The aim is to find, among 13 crystals of space group Pc that contain selenium, one with a mean nearest-neighbour distance of 2.485 Å to within 0.010 Å. Candidates are calculated one after another using rev-vdW-DF2 in VASP 6.6.1.

Known values of the mean atomic mass for all candidates appear in the table below.

```json
[
  {"candidate": "PdPtTeSe3", "mean atomic mass (u)": 111.00},
  {"candidate": "Pd2Se3S", "mean atomic mass (u)": 80.30},
  {"candidate": "Sn2Se3S", "mean atomic mass (u)": 84.40},
  {"candidate": "Ge4Se3S", "mean atomic mass (u)": 69.94},
  {"candidate": "GeSnSeS", "mean atomic mass (u)": 75.59},
  {"candidate": "PdPtSe2S2", "mean atomic mass (u)": 87.26},
  {"candidate": "Pd2TeSe3", "mean atomic mass (u)": 96.23},
  {"candidate": "GaSeBr7", "mean atomic mass (u)": 78.67},
  {"candidate": "As4SeO", "mean atomic mass (u)": 65.78},
  {"candidate": "Pd2SeS3", "mean atomic mass (u)": 64.67},
  {"candidate": "As4SeS", "mean atomic mass (u)": 68.45},
  {"candidate": "SnSeS", "mean atomic mass (u)": 76.58},
  {"candidate": "GeSeS", "mean atomic mass (u)": 61.22}
]
```

Previous results show a trend within crystals of space group Pc that contain selenium: a higher mean atomic mass mostly goes with a larger mean nearest-neighbour distance. The search uses this to choose. Calculation begins with Pd2SeS3, which gives 2.240 Å. Since the result falls short of the target, the next candidate is PdPtSe2S2, with a higher mean atomic mass of 87.26 u. Its result is 2.308 Å. The value is below the target. Moving to a higher mean atomic mass, the search turns to PdPtTeSe3 (111.00 u), which gives 2.491 Å. This crystal is therefore the one sought, and the search ends.